## Finding the right pressure for the maximum zone-centre phonon frequency without LO shift of ZnCdSe2 (P3m1)

We looked for the pressure that brings the maximum zone-centre phonon frequency without LO shift of ZnCdSe2 (P3m1) to 345 cm⁻¹, with a tolerance of 1 cm⁻¹, using Stillinger-Weber in LAMMPS 22 Jul 2025. The calculations could be done at 0, 2, 4 and 6 GPa only.

At 4 GPa, the result is 337 cm⁻¹. The value is below the target, but from a single run we do not know in which direction to move. A second run at 6 GPa gives 345 cm⁻¹. This meets the target of 345 cm⁻¹ within the tolerance, which ends the search.